Calculations with PBEsol in VASP are used to find the pressure at which the lattice parameter a of Sr2ZrPbO6 (P4/mmm) equals 4.172 Å within 0.002 Å. The choice is limited to 0, 1.5, 3 and 4.5 GPa, since calculations are possible at these settings and at no others.

First, 0 GPa: the run gives 4.185 Å. It is known that pressure usually shortens the lattice parameters. Because the current value is too high, the next run used 1.5 GPa and obtained 4.171 Å.

Since the result is within the tolerance, the search ends. Between the runs, interpolation puts exactly 4.172 Å at about 1.39 GPa.